At which biaxial strain in the (001) plane the band gap of HfSiO4 (I4_1/amd) reaches 8.767 eV, within 0.009 eV, is determined below by a series of GLLB-SC calculations in GPAW. The crystal structures had been relaxed beforehand with HSE06. The available runs are restricted to the settings -0.5, 0, +0.5 and +1 %.

The search starts at 0 %, where the result is 8.838 eV. As the value is too high and its dependence on the setting is not yet known, the next run is placed at -0.5 %. It gives 8.884 eV.

A linear estimate from the last two runs places the target near +0.77 %. The closest setting available, +1 %, yields 8.746 eV. The results at 0 % and +1 % enclose the target. A run at the intermediate setting +0.5 % gives 8.790 eV. No available setting reproduces the target of 8.767 eV within the tolerance. It lies between the results for the neighbouring settings +0.5 % and +1 %, of which +1 % is closer, with 8.746 eV. Linear interpolation between the two gives about +0.76 %.